**Search among crystals that contain aluminium for a given minimum direct gap**

The search is for a crystal among 13 crystals that contain aluminium whose minimum direct gap is 1.583 eV within 0.100 eV. Calculations with LDA in GPAW are done for one candidate at a time. Values of mean nearest-neighbour distance known from earlier calculations are listed below for each candidate:

```
candidate,structure,mean nearest-neighbour distance (Å)
BeAl2C2,P-3m1,2.008
Sr2NbAlO6,Fm-3m,2.063
Al3InAs3P,Pm,2.424
AlGaIn2S6,P-6m2,2.413
AlGa2As2P,I-4m2,2.401
Al2InSbP2,I-4m2,2.451
TaAlSn2O6,P4/mmm,2.044
AlIn2Sb3,P3m1,2.708
NbAlO4,P2/c,1.870
Al2GaAsP2,Imm2,2.372
AlGa2InP4,P-4m2,2.378
CsAlO2,Fd-3m,2.144
AlIn2P3,P3m1,2.430
```

Previous results on crystals that contain aluminium were used as a guide. For these, a larger mean nearest-neighbour distance has mostly been accompanied by a smaller minimum direct gap.

The first candidate is NbAlO4, for which a minimum direct gap of 3.556 eV is obtained. This is too high, so a crystal with a larger mean nearest-neighbour distance is taken next: CsAlO2, with a mean nearest-neighbour distance of 2.144 Å. It gives 4.542 eV. With CsAlO2, the value moved away from the target, which the rule of thumb did not predict. Mean nearest-neighbour distance therefore does not account for everything, and more candidates are tried. As the result is above the target, AlIn2Sb3 was chosen next for its larger mean nearest-neighbour distance (2.708 Å). This gives 0.222 eV. A straight line through the last two results puts the target at a mean nearest-neighbour distance of about 2.530 Å. Of the remaining candidates, Al2InSbP2 comes nearest (2.451 Å), and it gives 0.928 eV. As the result is below the target, Al2GaAsP2 was chosen next for its smaller mean nearest-neighbour distance (2.372 Å). This gives 1.526 eV. This crystal meets the tolerance and is the one that was looked for.